The ionisation energy should be 7.168 eV, within 0.100 eV. Candidates: 12 films with (11-20) faces, calculated in turn with HSE06@PBE in GPAW 26.7.0. Structures were relaxed beforehand with r2SCAN. From earlier calculations, the band gap of each candidate is known:

```
candidate         crystal structure    film  band gap (eV)
ZnCdSe2(11-20)                  R3m   6.2 Å           2.50
MgCdSeS(11-20)                 P3m1   8.3 Å           3.22
Al2AsP(11-20)                   R3m   7.9 Å           2.00
ZnBeCdSe3(11-20)               P3m1   7.9 Å           2.85
CsGeCl3(11-20)                  R3m   3.9 Å           4.35
MgZnO2(11-20)                  P3m1   6.5 Å           4.00
BaCd2P2(11-20)                P-3m1   6.7 Å           1.12
Zn3SeS2(11-20)                 P3m1   5.8 Å           3.38
NaTaN2(11-20)                  R-3m   7.8 Å           2.09
Rb2PtC2(11-20)                P-3m1  11.0 Å           1.54
CdSe(11-20)                wurtzite   8.6 Å           2.30
CdPbTeS(11-20)                  R3m   8.4 Å           1.79
```

Earlier results for films with (11-20) faces show that those with a larger band gap mostly have a higher ionisation energy. This guides the choice of the next candidate.

Run 1, BaCd2P2(11-20): 4.203 eV.

The result is too low. Moving to a larger band gap, Zn3SeS2(11-20) at 3.38 eV gives 6.666 eV.

A linear estimate puts the target at a band gap of about 3.84 eV. MgZnO2(11-20) comes nearest with 4.00 eV and yields 7.213 eV.

This crystal is the one that was looked for, and the search ends.